**Selecting among crystals of the CsCl type by maximum zone-centre phonon frequency without LO shift**

Among 11 crystals of the CsCl type, one with a maximum zone-centre phonon frequency without LO shift of 104.3 cm⁻¹, within 5.0 cm⁻¹, is wanted. Calculations with PBEsol in Quantum ESPRESSO treat one candidate at a time. Previous calculations supply the mean nearest-neighbour distance for all candidates. They are listed below.

```
candidate,mean nearest-neighbour distance (Å)
CaHg,3.22
KCl,3.23
FeRh,2.57
NiPd,2.54
MgIn,3.09
AuW,2.76
TiPd,2.71
MnSi,2.40
TaNb,2.84
LaIn,3.37
NaBr,3.17
```

Among crystals of the CsCl type, a larger mean nearest-neighbour distance has in earlier results mostly gone together with a lower maximum zone-centre phonon frequency without LO shift. The search draws on this tendency.

Starting with FeRh, we obtain 202.9 cm⁻¹. The result exceeds the target. We therefore turn to MgIn, whose mean nearest-neighbour distance of 3.09 Å is larger. Its value is 176.1 cm⁻¹. Too high a result points to a crystal with a larger mean nearest-neighbour distance. The choice is LaIn, with 3.37 Å. It yields 103.7 cm⁻¹. This lies within the tolerance. This crystal is the one that was sought.